# Crystals that contain aluminium: screening by elastic constant C44

The question here is which of the 12 crystals that contain aluminium comes to an elastic constant C44 of 138.52 GPa, to within 5.00 GPa. Calculations are done one candidate at a time, with r2SCAN in VASP 6.6.1.

The table below lists the volume per atom of each candidate, taken from earlier calculations.

| candidate | structure | volume per atom (Å³) |
|---|---|---|
| AlAuTe2 | I-42d | 29.962 |
| AlAs | zinc blende | 22.864 |
| AlBPN | P3m1 | 11.450 |
| Sc3AlSi | Pm-3m | 24.567 |
| CaAl2 | cubic Laves | 21.224 |
| Ca2NbAlO6 | Fm-3m | 11.276 |
| SrAlSnH | P3m1 | 22.409 |
| Al4Co2RhRu | I4/mmm | 12.279 |
| AlN | zinc blende | 10.411 |
| Al4CSN2 | I-42m | 12.579 |
| AlIn3N4 | Pm-3m | 11.757 |
| AlIn3As3N | P3m1 | 23.590 |

Earlier work on crystals that contain aluminium suggests that their volumes per atom and elastic constants C44 mostly move in opposite directions, a larger volume per atom going with a lower elastic constant C44. That guided the selection here. Starting with AlN, the calculated elastic constant C44 is 199.14 GPa. To bring the value down, a candidate with a larger volume per atom is needed. CaAl2, whose volume per atom is 21.224 Å³, gives 47.09 GPa. Draw a straight line through the last two results. It reaches the target near a volume per atom of 14.722 Å³. The closest remaining candidate is Al4CSN2 (12.579 Å³), and it gives 139.02 GPa. The result lies within the tolerance, which makes this the crystal being looked for.